Screening crystals that contain indium for a given band gap on the k-point mesh

Calculations with PBE+U in VASP 6.6.1 search 11 crystals that contain indium for a band gap on the k-point mesh of 0.89 eV, within 0.07 eV. One candidate is calculated at a time. Zero stands for any gap under 0.1 eV.

The following table shows the volume per atom for each candidate, taken from earlier calculations.

```
candidate     structure  volume per atom (Å³)
Gd2In8Fe         P4/mmm                  24.1
EuAlInO4             C2                  16.6
EuIn2Ir4Ge4       I-42m                  19.7
Gd2In6Cd2Pt      P4/mmm                  24.3
Ga2InFe3O9         Cmcm                  11.3
Gd2InAg2         P4/mbm                  25.0
V2InSe2O10           P1                  15.8
HoV2InO8         P4/nnc                  11.6
Cs2Mn2In2O7       P-31m                  15.6
Gd2MnGa6In2      P4/mmm                  20.6
Sr6Gd2In4O15         C2                  16.6
```

The search was guided by earlier results for crystals that contain indium. In these, the band gap on the k-point mesh is mostly smaller where the volume per atom is larger.

1. The search starts with Cs2Mn2In2O7. The result is 0.00 eV.
2. The result is too low. The next crystal, Ga2InFe3O9, has a smaller volume per atom of 11.3 Å³. It yields 1.66 eV.
3. This lies above the target. A larger volume per atom is needed. HoV2InO8 has 11.6 Å³ and gives 1.41 eV.

Of the values computed in three runs, the one for HoV2InO8 (1.41 eV) came closest. By those results and the search rule, the wanted crystal should have a volume per atom between 11.6 Å³ and 15.6 Å³. No untried candidate falls there, so the search ends without a result.